I search 10 crystals of space group P3m1 that contain nitrogen for an elastic constant C33 of 440 GPa ± 10 GPa, calculating one candidate after another with MACE-MPA-0 in MACE.

Earlier calculations supply the following formation energies for the candidates.

| candidate | formation energy (eV/atom) |
|---|---|
| EuSnN2 | -0.277 |
| CdGeN2 | 0.243 |
| AlIn2Sb2N | 0.025 |
| AlIn2As2N | -0.085 |
| AlIn2P2N | -0.167 |
| MgSnN2 | -0.302 |
| V3Al2MoN2 | -0.618 |
| AlSbAsN | -0.049 |
| Al3InAs2N2 | -0.460 |
| ZrHf2TaN4 | -1.597 |

I rely on a trend from earlier results for crystals of space group P3m1 that contain nitrogen: those whose formation energy is higher mostly have an elastic constant C33 that is lower.

1. The search begins with Al3InAs2N2, with an elastic constant C33 of 166 GPa.
2. Below the target, so the next candidate should have a lower formation energy. ZrHf2TaN4, at -1.597 eV/atom, gives 508 GPa.
3. Too high. I pick V3Al2MoN2, with a higher formation energy of -0.618 eV/atom, and get 348 GPa.

Outcome: no match. By my results and the rule guiding the search, the wanted formation energy lies between -1.597 eV/atom and -0.618 eV/atom. None of the candidates I have not yet tried falls inside those bounds. The closest was ZrHf2TaN4, at 508 GPa.